# Searching crystals that contain potassium for a chosen formation energy

Let's find which of 12 crystals that contain potassium reaches a formation energy of −1.066 eV/atom, within 0.090 eV/atom. The formation energy of each candidate comes from r2SCAN in VASP, one at a time. The table below lists the volume per atom for every candidate, taken from earlier calculations.

\begin{tabular}{lr}
\hline
candidate & volume per atom (Å³) \\
\hline
KNaAl2Te4 (I422) & 31.155 \\
KMgNbWO6 (F-43m) & 12.354 \\
KAlSiO4 (P6\_3) & 14.412 \\
KSrNbBiO6 (F-43m) & 14.546 \\
K2SnO3 (Pnma) & 17.482 \\
K2PtF4 (P4/mmm) & 18.187 \\
K2GaInS4 (I-4) & 27.043 \\
KLiTa2S6 (Cmmm) & 21.218 \\
K2WBr3Cl3 (Fmm2) & 28.666 \\
K2PtCl4 (P4/mmm) & 29.013 \\
KMgF3 (cubic perovskite) & 12.523 \\
KZn2 (cubic Laves) & 23.502 \\
\hline
\end{tabular}

The choice is guided by earlier results for crystals that contain potassium, in which a larger volume per atom mostly came with a higher formation energy. For the first run we take KMgNbWO6 and get −2.371 eV/atom. Since that's too low, we look for a larger volume per atom. For KLiTa2S6 the volume per atom is 21.218 Å³, and the result is −1.087 eV/atom. This result falls within the tolerance, which makes this crystal the one being looked for.